The task is to find the strain along [001] under uniaxial stress at which Zr2Ta5C7 (C2/m) has a uniaxial stress of 4.68 GPa, within 0.90 GPa. Calculations with PBEsol in the unnamed plane-wave code provide the answer. For this task, you pick your runs from -1.6, -0.8, +0.8 and +1.6 % and from nothing else.

A first calculation at +1.6 % gives 8.42 GPa. So far the result is too high. We know that more stretching needs more tensile stress. This tells us which side to search, and the next run uses −0.8 %, which gives −4.62 GPa. A linear estimate from the last two runs points to about +0.91 %. You take the closest setting, +0.8 %, and get 4.31 GPa. That meets the target within the tolerance. The search ends here, after three runs.